At which strain along [010] under uniaxial stress does the volume per atom of Ti3VO8 (C2/m) reach 10.135 Å³? We allow a tolerance of 0.007 Å³ and find the answer with PBEsol calculations in VASP. Before we look for an answer, keep in mind that calculations can only be run at a fixed set of settings, namely -1.5, 0, +1.5 and +3 %.

Our first calculation is at +3 %, and the result is 10.278 Å³.

Let us use what we know from physics. The current value is too high, and stretching a crystal usually gives it more volume. That points us toward +1.5 %, and the calculation gives 10.235 Å³.

If we draw a straight line through the last two results, it meets the target at roughly -2.0 %. We take the closest available setting, -1.5 %, and get 10.135 Å³.

This is within the tolerance, so we stop. In total the search needed three runs.